Dependence of the mean nearest-neighbour distance of Pt2Si (I4/mmm) on shear strain between [100] and [001]

The shear strain between [100] and [001] at which Pt2Si (I4/mmm) attains a mean nearest-neighbour distance of 2.430 Å, within 0.002 Å, is sought through calculations with PBEsol in the unnamed plane-wave code. The computed data cover only the settings 0, +1.12, +2.25 and +3.38 %.

The first run, at 0 %, gives 2.463 Å. With the first run at the end of the range already too high, the remaining candidates lie on one side. Of these, +2.25 % comes next and gives 2.441 Å. A straight line through the last two runs reaches the target at about +3.4 %, and the nearest available setting, +3.38 %, gives 2.430 Å. This is within the tolerance of the target, and the search ends.